We look among 10 crystals of four elements for one with a maximum zone-centre phonon frequency without LO shift of 528.74 cm⁻¹, within 20.00 cm⁻¹. The maximum zone-centre phonon frequency without LO shift is calculated with MACE-MPA-0+D3(BJ) in MACE 0.3.16, one candidate after another. The following table gives the bulk modulus for each candidate. All values come from earlier calculations.

| candidate | bulk modulus (GPa) |
|---|---|
| InAgPt3O8 (R3m) | 119.68 |
| CuSiSbS (R3m) | 62.94 |
| AlGaBi2O6 (R-3) | 132.09 |
| MgSc2SnO6 (P-6m2) | 150.41 |
| NaSc2AgO4 (C2/m) | 113.83 |
| InSbTe2Se (R3m) | 30.15 |
| AlGaP2Se8 (C2) | 27.63 |
| KLaHf2O6 (P4/mmm) | 178.22 |
| MgZnCd2Te4 (Cm) | 41.48 |
| NaLaTi2O6 (P4/mmm) | 196.08 |

To guide the choice, we rely on earlier results for crystals of four elements: in these, a higher bulk modulus is mostly found together with a higher maximum zone-centre phonon frequency without LO shift.

For AlGaP2Se8, the first candidate, the calculation yields 396.13 cm⁻¹. Since the value is too low, we choose CuSiSbS, which has a higher bulk modulus of 62.94 GPa. The calculation yields 448.03 cm⁻¹. From a straight line through the two latest results, the target should be near a bulk modulus of 117.85 GPa. The nearest candidate left is InAgPt3O8, at 119.68 GPa, with a result of 558.70 cm⁻¹. Drawing a straight line through the last two results, we expect the target near a bulk modulus of 104.32 GPa. The closest remaining candidate is NaSc2AgO4 (113.83 GPa), which yields 515.00 cm⁻¹. With this value inside the tolerance, the search is complete after four runs, and this crystal is the one sought.